Target: a defect formation energy of 1.6 eV (within 0.2 eV) among 13 zirconium vacancies. Candidates are calculated one at a time with PET-OMAD-S using UPET 0.3.1.

Known outward shift of the neighbours of the candidates, from earlier calculations:

| candidate | crystal structure | defect | mean outward shift of neighbours (Å) |
|---|---|---|---|
| Zr4TiC5 | C2/m | Zr vacancy (site 1 of 2), cell of 29 atoms | 0.1 |
| Zr3TiN4 | Pm-3m | Zr vacancy, cell of 31 atoms | 0.0 |
| ZrSi2 | Cmcm | Zr vacancy, cell of 29 atoms | -0.1 |
| ZrHfN2 | P-6m2 | Zr vacancy, cell of 35 atoms | 0.1 |
| ZrTa2C3 | Immm | Zr vacancy, cell of 29 atoms | 0.0 |
| ZrHfMoN3 | P3m1 | Zr vacancy (site 1 of 2), cell of 47 atoms | 0.0 |
| Zr2WSi2 | P4/mbm | Zr vacancy, cell of 29 atoms | -0.2 |
| Zr2CS | P6_3/mmc | Zr vacancy, cell of 31 atoms | 0.1 |
| ZrH | P4_2/mmc | Zr vacancy, cell of 31 atoms | -0.1 |
| Zr4C3N | Pm-3m | Zr vacancy (next to 4 C and 2 N), cell of 31 atoms | 0.1 |
| ZrTaSi2 | R-3m | Zr vacancy, cell of 27 atoms | -0.4 |
| ZrHfTiN3 | Imm2 | Zr vacancy, cell of 29 atoms | 0.1 |
| ZrHfTi2N4 | C2/m | Zr vacancy, cell of 31 atoms | 0.0 |

Earlier results for zirconium vacancies show that those with a larger outward shift of the neighbours mostly have a higher defect formation energy. This trend guides the choice of candidates, and it applies only to zirconium vacancies. A first calculation for the Zr vacancy in Zr2CS yields 4.7 eV. The next candidate, the Zr vacancy in ZrSi2, has a smaller outward shift of the neighbours of -0.1 Å and gives 1.6 eV. With this result the crystal meets the target of 1.6 eV, after two runs in all.